# Search over share of Pb replaced by Sn for a target band gap of PbO (P4/nmm)

It is to be determined at which share of Pb replaced by Sn the band gap of PbO (P4/nmm) is 0.3 eV, with a tolerance of 0.1 eV. r2SCAN+rVV10 calculations in the unnamed plane-wave code are used for this. Runs are possible at 0, 25, 50, 75 and 100 % and at no other settings.

A first run was made at 25 %, giving 1.0 eV.

A second run at 0 % was needed, because the value was too high and one run alone gives no direction. It yielded 1.5 eV.

According to a straight line through the last two points, the target lies at about 60 %. A run at the nearest setting, 50 %, yielded 0.7 eV.

Drawing a straight line through the last two results gives about 75 % for the target. At 75 %, the nearest setting available, 0.3 eV was found.

As the target is reached within the tolerance, the search is stopped. Four runs were made in all.

A summary of all runs is given below, arranged in the order of their execution.

```
share replaced (%)	band gap (eV)
25	1.0
0	1.5
50	0.7
75	0.3
```